## Minimum direct gap of CaCdC2O6 (R-3) as a function of biaxial strain in the (10-10) plane

This search uses PBEsol in GPAW to find out at which biaxial strain in the (10-10) plane the minimum direct gap of CaCdC2O6 (R-3) comes to 4.266 eV, within 0.004 eV. For this, the options are 0, +0.5, +1 and +1.5 %, with nothing outside that list.

Run one is at 0 % and comes out at 4.358 eV.

Run one used an extreme setting, and its value was too high. That leaves settings on one side only, and +0.5 % comes next, giving 4.333 eV.

By a linear estimate from the last two points, the target sits at about +1.84 %. The run at +1.5 %, the closest available, gives 4.268 eV.

At +1.5 % the result is 4.268 eV, which meets the target of 4.266 eV. That took three runs.